Goal: among 11 crystals that contain nickel, find one with a density of states near the Fermi level of 0.30 states/eV per atom within 0.04 states/eV per atom. The density of states near the Fermi level is computed with PBE in the unnamed code for one candidate after another. The geometries come from an earlier relaxation with PBEsol. The table below gives the known mean atomic mass of each candidate.

| candidate | mean atomic mass (u) |
|---|---|
| FeCo3Ni3Pt (Pmm2) | 75.48 |
| Ni3Pd (Cmmm) | 70.62 |
| Fe5Ni2 (C2/m) | 56.66 |
| MnFeNi6 (Fm-3m) | 57.87 |
| CoNi2Cu4Pt (P4/mmm) | 78.20 |
| MnGaNi2 (Heusler) | 60.51 |
| Ni4Si3Ge (Pm) | 48.96 |
| Ni2SiGe (P2_1/m) | 54.53 |
| Co2NiSi6 (P-3m1) | 38.34 |
| CoNi2PtMo4 (P4/mmm) | 94.40 |
| FeCo3Ni3Pt (P-4m2) | 75.48 |

My choice follows a trend from earlier results for crystals that contain nickel: a higher mean atomic mass mostly means a higher density of states near the Fermi level.

1. I began with FeCo3Ni3Pt (Pmm2). Its density of states near the Fermi level comes out as 0.99 states/eV per atom.
2. Since the result is above the target, I picked a crystal with a lower mean atomic mass: Ni4Si3Ge, at 48.96 u. It gives 0.28 states/eV per atom.

This is the crystal I was looking for, so the search ends here.